Task: find the pressure at which SiS2 (Ibam) has a band gap of 2.07 eV, give or take 0.03 eV. Each run uses PBE+D3(BJ) in VASP 6.6.1. Runs are only possible at 0, 2, 4 and 8 GPa.

The first run is at 0 GPa. It gives 2.62 eV.

The first setting was the outermost one available. Its value was too high. So the remaining choices all lie on one side. We try 4 GPa next and obtain 2.19 eV.

The value moved towards the target but did not reach it. So we carry on to 8 GPa. It gives 2.09 eV.

The result falls within the tolerance. No further runs are needed.